Which of 11 crystals of space group R3 has a Debye temperature of 701.08 K, within 20.00 K? The Debye temperature is calculated for one candidate at a time with PET-OMAD-S in UPET 0.3.1.

Known values of mean atomic mass for the candidates are as follows.

```
candidate	mean atomic mass (u)
TiAg2WO6	54.34
Li7NbO6	16.96
Mg2ZrTiS6	38.01
Li7TaO6	23.25
HfSi5C6	32.58
Ru4Si3Pb	86.97
Ga7Sb3As4	82.36
Na2TiWO6	37.37
Sc3Al2GaN6	28.55
AlGa7As6N2	62.04
Ta3Nb3GaPt	135.80
```

Candidates are selected according to a trend among crystals of space group R3: earlier results show that a higher mean atomic mass mostly goes with a lower Debye temperature. For Ru4Si3Pb, the first candidate, the Debye temperature comes out as 376.92 K. Since the value is too low, Li7NbO6 follows, with its lower mean atomic mass of 16.96 u. The result is 695.66 K. This crystal is therefore the one sought, and the search ends.